## Mean nearest-neighbour distance of Ge2TeSe (P4/mmm) as a function of pressure

At which pressure does the mean nearest-neighbour distance of Ge2TeSe (P4/mmm) reach 2.890 Å, within 0.002 Å? We answer this with PET-MAD-S 1.6 calculations in UPET. Only the settings 0, 0.5, 1, 1.5 and 2 GPa are available for runs.

We start at 0 GPa and obtain 2.907 Å. Pressure usually brings the atoms closer together. With the value so far too high, the search continues at 1 GPa, which yields 2.890 Å. This is within the tolerance, so the search ends.